Calculations with PBE in VASP, one candidate at a time, look for a density of 6.0 g/cm³ within 0.2 g/cm³ among 11 crystals of two elements.

Candidates and their known mean atomic mass:

| candidate | mean atomic mass (u) |
|---|---|
| V3Al13 (Imm2) | 31.5 |
| Be7Te (P-3) | 23.8 |
| W3B (Cu3Au type) | 140.6 |
| In2O (cubic Laves) | 81.9 |
| CdTe4 (P4/mmm) | 124.6 |
| Li2B3 (P-3m1) | 9.3 |
| Y3B2 (P6/mmm) | 57.7 |
| Al4Cu (I4/m) | 34.3 |
| Mg2H3 (Cmmm) | 10.3 |
| Cs3In (I4/mmm) | 128.4 |
| Tl2Cl (cubic Laves) | 148.1 |

Earlier results for crystals of two elements show that a higher mean atomic mass mostly goes with a higher density. This guides the choice of candidates.

The first candidate, Mg2H3, gives 1.2 g/cm³. Below the target, so a higher mean atomic mass is tried next. In2O, at 81.9 u, gives 5.7 g/cm³. Since the result falls short, the next pick has a higher mean atomic mass: CdTe4 at 124.6 u, yielding 5.9 g/cm³. Match found after three runs: this crystal meets 6.0 g/cm³ within tolerance.